Finding the share of S replaced by Br that gives MnCu2SnS4 (I-42m) the wanted density of states near the Fermi level

The aim here is to find the share of S replaced by Br at which MnCu2SnS4 (I-42m) has a density of states near the Fermi level of 0.278 states/eV per atom, within 0.007 states/eV per atom. The calculations use PBE in SIESTA. Runs exist for 0, 6.25, 12.5 and 25 % and for no other settings.

Starting at 0 %, we get 0.141 states/eV per atom. At the end of the range, the first run gave a value that is too low. That leaves settings on one side only. Next is 6.25 %, which gives 0.175 states/eV per atom. Drawing a straight line through the last two results puts the target near 25.2 %. The nearest setting we can use is 25 %, with a result of 0.273 states/eV per atom. It is within the tolerance, so the search is done after three runs.